For Zr2HfN3 (I4/mmm), the aim was to find the strain along [001] under uniaxial stress at which the transverse strain came to -0.400 %, to within 0.040 %. This was done by calculations with SevenNet-0, using SevenNet 0.13.0. Only the settings -1.6, -0.8, +0.8 and +1.6 % were open to calculation.

The search began at -1.6 %, where the value came out at 0.439 %. The current result was too high. As a crystal that is stretched in one direction usually shrinks across it, the setting was moved to -0.8 %, where the value came out at 0.214 %.

A linear estimate from the last two runs placed the target near +1.38 %. The run was made at the nearest available setting, +1.6 %, and gave -0.408 %. It fell within the tolerance, so the search stopped at this point.

The following table gathers all the runs in the order in which they were made.

```
strain (%)	transverse strain (%)
-1.6	0.439
-0.8	0.214
1.6	-0.408
```